**Locating a crystal with a given density among crystals of space group Imma that contain selenium**

We have 11 crystals of space group Imma that contain selenium and want one with a density of 4.5 g/cm³, give or take 0.1 g/cm³. The density is obtained from PET-OMat-S calculations in UPET, for one candidate after another.

We already have the mean atomic mass for all candidates. These values are listed here.

```
candidate  mean atomic mass (u)
Mg4TeSeS2                  46.0
MgZnSe2                    61.9
PtSnSe4                   104.9
SrTiMnSe4                  72.3
GeSeS                      61.2
SnSeS                      76.6
AlGaSe3                    66.7
TiSnSe4                    80.4
ZrSeS                      67.4
Sn2SeS                     87.1
NaBiSe2                    97.5
```

Among crystals of space group Imma that contain selenium, a higher mean atomic mass has mostly gone together with a higher density in earlier results, and we use this to choose. We calculate SnSeS first and obtain 4.9 g/cm³. That is too high, so next we take a crystal with a lower mean atomic mass: ZrSeS, whose mean atomic mass is 67.4 u. It gives 4.4 g/cm³. The search is therefore over: this crystal meets the requirement.